The question here is which of 12 crystals that contain tellurium has a maximum zone-centre phonon frequency without LO shift of 223.57 cm⁻¹, within 30.00 cm⁻¹. The maximum zone-centre phonon frequency without LO shift is calculated for one candidate at a time with MACE-MPA-0 in MACE 0.3.16. Each candidate's mean atomic mass is already known and serves as a guide. The values are listed below.

```
candidate,mean atomic mass (u)
Na2TeO4 (Cmcm),33.94
MoTeSeO9 (Amm2),37.21
Zn2GaAgTe4 (I-42m),102.34
Ba2Hf2Te3Se3 (P-6m2),125.14
Sn3Te2S (I4/mmm),107.23
Ba2MgTeO6 (Fm-3m),52.26
GaInTe2 (P4/mmm),109.94
Sn4Te2SeS (P2/m),105.13
Cu3Te2Se (P-6m2),87.47
Al2TeSe (Fmmm),65.13
AuSbTe2 (R3m),143.48
Mg4TeSe3 (P-43m),57.72
```

For crystals that contain tellurium, a higher mean atomic mass has mostly been found together with a lower maximum zone-centre phonon frequency without LO shift in earlier results. The search uses this to decide which candidate to calculate next. The first calculation, for Na2TeO4, yields 771.81 cm⁻¹. This is too high, so the next candidate should have a higher mean atomic mass. The choice is Sn3Te2S, whose mean atomic mass is 107.23 u, and it gives 166.54 cm⁻¹. A straight line through the last two results puts the target at a mean atomic mass of about 100.32 u. Of the remaining candidates, Zn2GaAgTe4 comes closest with 102.34 u, and it gives 190.86 cm⁻¹. This is too low, so the next candidate should have a lower mean atomic mass. The choice is Cu3Te2Se, whose mean atomic mass is 87.47 u, and it gives 224.71 cm⁻¹. This crystal is therefore the one the search was looking for, and the search ends after four runs.